# The effective hole mass of crystals that contain caesium and the search for a set value

Which of 11 crystals that contain caesium has an effective hole mass of 1.4 mₑ, within 0.1 mₑ? We calculate the effective hole mass with PBEsol in GPAW, one candidate at a time.

The table lists the minimum direct gap for each candidate. These values come from earlier calculations.

| candidate | structure | minimum direct gap (eV) |
|---|---|---|
| Cs2SnPbBr6 | P4/m | 0.93 |
| Cs2LiGaCl6 | R-3m | 3.06 |
| CsGeI3 | R3m | 0.38 |
| CsRbYTlCl6 | F-43m | 3.81 |
| CsNaPb2Br6 | P4/mmm | 1.41 |
| Cs2HgS2 | Pbam | 2.27 |
| CsSnAs | P6_3mc | 0.48 |
| Cs2SrSnCl6 | P4/mmm | 1.46 |
| Cs2LiGaCl6 | P4/mmm | 0.97 |
| CsBe4P3 | P4/mmm | 0.77 |
| CsPbBr3 | Pnma | 2.83 |

Earlier results for crystals that contain caesium show that a larger minimum direct gap mostly goes with a larger effective hole mass. This guides the choice.

The search begins with CsNaPb2Br6, which gives 0.1 mₑ. The result is below the target. Next: a crystal with a larger minimum direct gap, namely Cs2LiGaCl6 (R-3m) (3.06 eV). Result: 1.6 mₑ. From a straight line through the two most recent points, a minimum direct gap of about 2.84 eV is expected to meet the target. Among those left, CsPbBr3 (2.83 eV) is nearest, and its result is 1.4 mₑ. This is the crystal we wanted. It took three runs.